Screening of crystals of space group P3_221 for mean nearest-neighbour distance

The search seeks, among 8 crystals of space group P3_221, one with a mean nearest-neighbour distance of 1.67 Å to within 0.03 Å, calculating each candidate in turn with PBEsol in ABINIT 10.8.3. For each candidate the mean atomic mass is known beforehand:

| candidate | mean atomic mass (u) |
|---|---|
| SiO2 | 20.03 |
| Te | 127.60 |
| Se | 78.97 |
| AlSbO4 | 35.46 |
| GeO2 | 34.88 |
| S | 32.06 |
| AlPO4 | 20.33 |
| AlAsO4 | 27.65 |

In earlier results for crystals of space group P3_221, those with a higher mean atomic mass mostly showed a larger mean nearest-neighbour distance. Candidates are chosen with this in mind.

1. Calculation begins with SiO2, whose mean nearest-neighbour distance is 1.62 Å.
2. Since the value is too low, AlPO4 follows, with its higher mean atomic mass of 20.33 u. The result is 1.57 Å.
3. With AlPO4 the result moved away from the target, so mean atomic mass is an imperfect guide. Since the value is too low, AlAsO4 follows, with its higher mean atomic mass of 27.65 u. The result is 1.69 Å.

This crystal meets the criterion, and the search concludes after three runs.